rev-vdW-DF2 calculations in VASP 6.6.1 are run one candidate at a time to find which of 10 point defects in crystals that contain selenium has a change in volume per atom of −1.2 %, within 0.2 %. For the candidates, earlier calculations provide the distance to the site's neighbours listed here.

```
candidate,crystal structure,defect,mean distance to neighbours (Å)
WSe2,P6_3/mmc,"Co-doped, cell of 24 atoms",2.472
VSnSe2S2,P-3m1,"In-doped, cell of 24 atoms",2.588
ZrHf2Se3S3,P3m1,"Br-doped, cell of 36 atoms",2.795
HfSnSe4,P-3m1,"Br-doped, cell of 24 atoms",2.918
Mo2Te2SeS,P3m1,"Bi-doped, cell of 24 atoms",3.108
PtSe2,CdI2 type,"Al-doped, cell of 27 atoms",2.537
MoTeSe,P-3m1,"P-doped, cell of 24 atoms",2.411
Pt2TeSeS2,P3m1,"Cl-doped, cell of 24 atoms",2.567
Mo4Te7Se,Pm,25% Al,2.763
WMo3Se7S,P3m1,"Ta-doped, cell of 36 atoms",2.519
```

Guiding the choice here is a trend from earlier results for point defects in crystals that contain selenium, in which a larger distance to the site's neighbours mostly comes with a larger change in volume per atom. The first candidate is Cl-doped Pt2TeSeS2, with a change in volume per atom of 0.1 %. P-doped MoTeSe follows, as its distance to the site's neighbours of 2.411 Å is smaller and the last result was too high. The result is −1.1 %. This is within the tolerance of the target, so this crystal is the one sought.